Finding the biaxial strain in the (0001) plane that gives SnS2 (CdI2 type) the wanted elastic constant C11

To find out at which biaxial strain in the (0001) plane the elastic constant C11 of SnS2 (CdI2 type) equals 132.13 GPa within 0.90 GPa, a series of PBE+D3(BJ) runs was made in Quantum ESPRESSO. We only have calculations at -0.75, 0, +0.75 and +1.5 %, so those are the settings to choose from.

We start at 0 %, which gives 126.92 GPa.
That is too low, and one run doesn't show which way to go, so a second run follows at +1.5 %. It gives 114.65 GPa.
Drawing a straight line through the last two results puts the target near -0.64 %. The nearest setting we can use is -0.75 %, with a result of 132.73 GPa.
That result is within the tolerance, which ends the search.